**A screen of crystals that contain sulfur by minimum direct gap**

The question addressed here is which of 13 crystals that contain sulfur reaches a minimum direct gap of 4.5 eV, allowing a deviation of 0.1 eV. Candidates were calculated singly with HSE06 in the unnamed code. The mean atomic mass is available for all candidates and is tabulated here.

```
candidate,mean atomic mass (u)
SrAlGaS4 (P4/nbm),44.65
ZnGa2CdCu2S6 (P1),53.06
Li2GaInS4 (I-4),40.83
Cu2ZnSnS4 (I-42m),54.93
Ag2HgGeSe2S2 (Fmm2),88.88
Cd6SeS5 (P-62m),76.14
GaCuS2 (R-3m),49.35
Ga2In2Te5S (Cm),103.91
ScCuS2 (I-42d),43.16
SiS2 (I-42d),30.74
AlCuS2 (I-42d),38.66
Na2GaInS4 (I-4),44.85
MgAg2GeSe2S2 (Fmm2),66.84
```

Within crystals that contain sulfur, the mean atomic mass and the minimum direct gap have mostly moved in opposite directions in earlier results, those with a higher mean atomic mass having a smaller minimum direct gap. The next candidate is chosen accordingly.

1. The value obtained for SrAlGaS4, the starting candidate, is 4.1 eV.
2. The next candidate is AlCuS2, selected for its lower mean atomic mass of 38.66 u, since the previous value was too low. Its result is 3.1 eV.
3. The result for AlCuS2 does not follow the expected trend and moves away from the target. The mean atomic mass is therefore only a partial guide, and further candidates are considered. To raise the result, a candidate with a lower mean atomic mass is needed. SiS2, at 30.74 u, gives 4.4 eV.

This is the crystal that was looked for, and the search concludes after three runs.